Goal: an effective electron mass of 0.47 mₑ, within 0.01 mₑ. Candidates: 9 crystals that contain chlorine. Method: r2SCAN in VASP 6.6.1, one candidate per run.

The table lists the minimum direct gap for each candidate. These values come from earlier calculations.

| candidate | minimum direct gap (eV) |
|---|---|
| Th2BrN2Cl (P2_1/m) | 3.160 |
| CsAlBr2Cl2 (R3m) | 2.377 |
| Tl2SnCl6 (Fm-3m) | 2.970 |
| KAgCl2 (P-3m1) | 3.249 |
| K3SiCl7 (P4/mbm) | 3.935 |
| RbKNaInCl6 (F-43m) | 3.850 |
| Cu4Br3Cl (Pm-3m) | 1.661 |
| CaClF (P4/nmm) | 6.305 |
| CuCl (zinc blende) | 0.954 |

For crystals that contain chlorine, a larger minimum direct gap mostly means a larger effective electron mass. We use this to choose the next candidate. First candidate: Th2BrN2Cl. Result: 0.71 mₑ. The result is above the target. Next: a crystal with a smaller minimum direct gap, namely Cu4Br3Cl (1.661 eV). Result: 0.34 mₑ. A straight line through the last two results puts the target at a minimum direct gap of about 2.188 eV. Of the remaining candidates, CsAlBr2Cl2 comes nearest (2.377 eV). It gives 0.40 mₑ. Below the target. Next candidate: Tl2SnCl6, with a larger minimum direct gap of 2.970 eV. Result: 0.48 mₑ. So this is the crystal we were looking for.